I want to find, among 15 crystals of space group Cmmm, one with a band gap of 2.62 eV, within 0.10 eV. I compute the candidates one after another with PBE+D3(BJ) in CP2K. From earlier calculations I already have the volume per atom for every candidate:

```
candidate	volume per atom (Å³)
AuBiCl4	28.711
AuBiH4	12.869
Ag2AuSn3	21.671
K2BiSbF12	17.923
SnTeO4	13.868
LaBi2	31.603
SiTeO4	11.298
AuBiF4	19.463
SnSiO4	10.152
SiSn3O8	11.331
Sr4BiSb	37.498
AuBiBr4	32.631
SiGeO4	8.770
Te	31.753
LaAl2	22.898
```

Earlier results for crystals of space group Cmmm show that those with a larger volume per atom mostly have a smaller band gap. I use this to guide the choice of the next candidate.

My first calculation is for SnSiO4. It gives 1.70 eV. The value is below the target. I move to SiGeO4, whose volume per atom is smaller (8.770 Å³), and obtain 2.64 eV. That matches the target of 2.62 eV within the tolerance, and I stop after two runs.